**Mg3BN3 (P4/mmm): reaching a set band gap by adjusting strain along [001] under uniaxial stress**

For Mg3BN3 (P4/mmm), I want to know at which strain along [001] under uniaxial stress the band gap equals 0.264 eV to within 0.006 eV. I run Quantum ESPRESSO 7.5 with PBEsol at a series of settings to find out. I have set up calculations at 0, +0.5, +1 and +1.5 % only. Settings between these values are not possible.

I started at 0 %, which gives 0.181 eV. First run: extreme setting, value too low. Remaining settings lie on one side. Run at +1 % gives 0.268 eV. This is within the tolerance, so I stopped the search after two runs.